Films that contain silicon with a given electron affinity

Among 13 films that contain silicon, one with an electron affinity of 2.27 eV within 0.09 eV is sought. r2SCAN calculations in VASP 6.6.1 treat one candidate at a time.

The table lists the band gap of every candidate, taken from earlier calculations.

| candidate | crystal structure | film | band gap (eV) |
|---|---|---|---|
| TiSiO4(100) | C2/m | 8.9 Å | 1.77 |
| MgSiAs2(110) | I-42d | 8.4 Å | 1.11 |
| Si3GeSn2(11-20) | P3m1 | 4.1 Å, H-capped | 2.18 |
| CdAg2SiS4(100) | I-42m | 5.5 Å | 2.79 |
| Si3Ge(100) | Pmn2_1 | 5.9 Å, H-capped | 2.45 |
| Si4GeSn(010) | Imm2 | 6.0 Å, H-capped | 1.20 |
| Si2GeSnC2(11-20) | P3m1 | 3.5 Å | 1.12 |
| Si2GeN4(010) | P2_1/m | 4.4 Å | 0.93 |
| Cu2SiSeS2(010) | Imm2 | 16.5 Å | 0.58 |
| Rb2SiF6(110) | Fm-3m | 9.2 Å | 7.63 |
| HfSiO4(110) | I4_1/amd | 9.3 Å | 5.10 |
| TiSiC2(11-20) | P3m1 | 6.5 Å | 1.00 |
| SiGe2C(11-20) | P3m1 | 3.5 Å | 0.18 |

Earlier results for films that contain silicon show that those with a larger band gap mostly have a smaller electron affinity. This trend guides the choice of candidates, and it applies only to films that contain silicon. The search begins with SiGe2C(11-20), whose electron affinity comes out at 4.40 eV. The next candidate, HfSiO4(110), has a larger band gap of 5.10 eV and gives 3.14 eV. Above target, so a larger band gap is needed. Rb2SiF6(110), at 7.63 eV, gives 0.89 eV. Search result: none. The expected band gap lies between 5.10 eV and 7.63 eV, according to the search rule and the values computed so far. None of the untried candidates has a band gap in this range. The closest value, 3.14 eV, belongs to HfSiO4(110).